Pressure as a means of fixing the volume per atom of WSe2 (P6_3/mmc)

Target: a volume per atom of 19.158 Å³ ± 0.030 Å³ for WSe2 (P6_3/mmc). Parameter varied: pressure. Method: LDA, SIESTA 5.4.2. No setting other than 0, 0.5, 1, 1.5 and 2 GPa can be used in the runs.

Run 1, at 0 GPa, gives 19.537 Å³. At this stage the result is too high, and pressure lowers the volume per atom. Setting 1 GPa is therefore run next. It gives 19.223 Å³.

Not far enough yet. The next setting, 2 GPa, lies further in the same direction and returns 18.949 Å³. The target is bracketed by the runs at 1 GPa and 2 GPa. A run at 1.5 GPa, inside that range, gives 19.085 Å³. Settings 1 GPa and 1.5 GPa are neighbours, and the target of 19.158 Å³ lies between their results. Neither result is acceptable. The closest is that for 1 GPa, namely 19.223 Å³, and linear interpolation between the two suggests the target would be met at about 1.24 GPa.